**Finding the pressure at which Zr3HfN4 (P-3m1) reaches a target density**

Target: a density of 9.27 g/cm³ (tolerance 0.02 g/cm³) for Zr3HfN4 (P-3m1), to be reached by adjusting the pressure. Method PBEsol, code VASP 6.6.1. The choice of setting is restricted to 0, 4, 8 and 12 GPa.

A first calculation at 0 GPa yields 9.03 g/cm³. The current value is too low. Since pressure raises the density, the next run uses 4 GPa, which gives 9.16 g/cm³.

A linear estimate from the last two runs puts the target near 7.4 GPa. The next run is at 8 GPa, the closest setting available, and gives 9.28 g/cm³. This is within the tolerance, and the search ends after three runs.